Search over share of Te replaced by S for a wanted volume per atom of Bi2Sb2Te3Se3 (Pm)

At which share of Te replaced by S does the volume per atom of Bi2Sb2Te3Se3 (Pm) come to 30.770 Å³, within 0.200 Å³? Calculations with PET-MAD-S 1.6+D3(BJ), run in UPET 0.3.1, are used to settle this. Calculations are limited to a fixed set of settings, namely 0, 33.3, 66.7 and 100 %.

Starting at 66.7 %, the workflow obtains 27.959 Å³.
Because the result is too low and one run cannot tell which way to go, 33.3 % is tried as a second setting, giving 29.199 Å³.
The direction of the last step was right but its size was too small, so 0 % is tried next and gives 30.715 Å³.
The value is close enough to the target, and the workflow ends the search at this point.